To find which of 11 crystals of four elements has an elastic constant C11 of 122.17 GPa within 20.00 GPa, I calculated the elastic constant C11 for one candidate at a time with MACE-MPA-0 in MACE 0.3.16. Previous calculations have already provided the mean nearest-neighbour distance of all candidates, as shown here:

| candidate | structure | mean nearest-neighbour distance (Å) |
|---|---|---|
| Mg2CdAsP | P-4m2 | 2.6879 |
| LaHf2AgO6 | P4/mmm | 2.2125 |
| TaNb4CrN6 | P3m1 | 2.2001 |
| AlGa2In3Sb6 | P3m1 | 2.7389 |
| In2CdGeO6 | P-6m2 | 2.0149 |
| InAgAuPd | F-43m | 2.8629 |
| Ti2TaCN2 | P3m1 | 2.1791 |
| MgHfAl2O6 | P4/mmm | 1.9665 |
| Li4ZnAg2Si | R3m | 2.6278 |
| Zr3Hf3C2N2 | R32 | 2.2744 |
| NiAuSnBi | P3m1 | 2.6886 |

Among crystals of four elements, a larger mean nearest-neighbour distance has mostly gone together with a lower elastic constant C11 in earlier results, and we can use that to pick candidates.

1. For Zr3Hf3C2N2, the first one tried, the elastic constant C11 is 350.47 GPa.
2. The result is above the target, so I moved to a crystal with a larger mean nearest-neighbour distance, namely NiAuSnBi (2.6886 Å). That gives 119.57 GPa.

So this crystal is the one, found after two runs.